CaAg (Cmcm): reaching a target Fermi velocity by varying the biaxial strain in the (001) plane

Which biaxial strain in the (001) plane gives CaAg (Cmcm) a Fermi velocity of 5.829 ×10⁵ m/s? A result within 0.004 ×10⁵ m/s counts as a hit. Runs are made with r2SCAN in VASP 6.6.1. Only a fixed set of settings is available. These are -0.5, 0, +0.5 and +1 %.

The first setting tried is 0 %. It yields 5.854 ×10⁵ m/s. We are above the target. With one run, the trend is unknown. The next run is at +0.5 % and gives 5.828 ×10⁵ m/s.

The result agrees with 5.829 ×10⁵ m/s within the tolerance. The search ends after two runs. By interpolation between the runs, the value 5.829 ×10⁵ m/s lies at about +0.481 %.